We search 16 crystals that contain scandium for one with an effective electron mass of 0.90 mₑ (to within 0.10 mₑ), calculating candidates one by one with PBEsol in VASP.

From earlier calculations, the candidates have the following values of band gap.

| candidate | structure | band gap (eV) |
|---|---|---|
| Sc2Sn2O7 | C2/m | 2.796 |
| GdScO3 | Pnma | 3.282 |
| La2Y2Sc3AlO12 | P-4 | 3.232 |
| Sc3Al2BN6 | Cm | 2.176 |
| Sc2AlInN4 | Cm | 1.246 |
| YSc2Ga2N5 | R-3m | 0.879 |
| Sc2AlIn3N6 | Amm2 | 1.268 |
| Sc3In5N8 | P-42m | 1.165 |
| La2ScGaO6 | P4/mmm | 2.811 |
| Sc5AlN6 | P-6m2 | 0.676 |
| YSc2Al3N6 | C2 | 0.779 |
| Cs2ScInH6 | Fm-3m | 0.965 |
| YSc3InN5 | Cm | 0.661 |
| KSc2AgS4 | P2/m | 1.236 |
| Sc2FeBiO6 | Cm | 1.068 |
| Sc2TaNbO8 | Cm | 3.324 |

Earlier results for crystals that contain scandium show that those with a larger band gap mostly have a larger effective electron mass, which guides our choice among them.

The first result, for YSc2Ga2N5, is 0.40 mₑ. The value is too low, and Sc2AlIn3N6, having a larger band gap of 1.268 eV, is therefore examined. It gives 0.19 mₑ. For Sc2AlIn3N6, the value went the wrong way despite its band gap, which shows that other factors matter too. The search goes on. Since the value falls short, we try Sc3Al2BN6, whose band gap is larger at 2.176 eV. It gives 0.84 mₑ. The search ends here, since this crystal is the one that matches 0.90 mₑ.